The question here is the pressure at which the Fermi velocity of TaVN2 (P4/mmm) comes to 4.997 ×10⁵ m/s, within 0.008 ×10⁵ m/s. It is answered by calculations with PBEsol in GPAW. Calculations can be done at 0, 2.5, 5 and 10 GPa and at no other setting.

A first calculation at 0 GPa yields 4.915 ×10⁵ m/s. A value that is too low at the outermost setting leaves a single direction open. The search therefore continues with 2.5 GPa and obtains 4.956 ×10⁵ m/s.

A linear estimate from the last two runs puts the target at about 5.0 GPa. The nearest available setting, 5 GPa, gives 4.996 ×10⁵ m/s. With this value the target of 4.997 ×10⁵ m/s is met, and no further run is needed.

All runs described in this section are collected in the following table in the order they were carried out.

| pressure (GPa) | mean Fermi velocity (×10⁵ m/s) |
|---|---|
| 0 | 4.915 |
| 2.5 | 4.956 |
| 5 | 4.996 |